## Setting the mean nearest-neighbour distance of ZnTe (wurtzite) through the share of Te replaced by S

The aim here is to find the share of Te replaced by S at which ZnTe (wurtzite) has a mean nearest-neighbour distance of 2.329 Å, within 0.010 Å, using r2SCAN calculations in VASP. No intermediate settings are available, as runs are limited to 0, 16.7, 66.7, 83.3 and 100 %.

We start at 0 %, which gives 2.645 Å. The first run used a setting at the end of the available range, and its result was too high. Only settings on one side therefore remain, and the next to try is 66.7 %, which gives 2.394 Å.

A linear estimate from the last two results puts the target at roughly 84 %, so the next run is at 83.3 %. It gives 2.358 Å. The last two runs, joined by a straight line, point to about 97 %. Running at the nearest available setting, 100 %, gives 2.332 Å. The result is close enough to 2.329 Å, and the search stops here after four runs.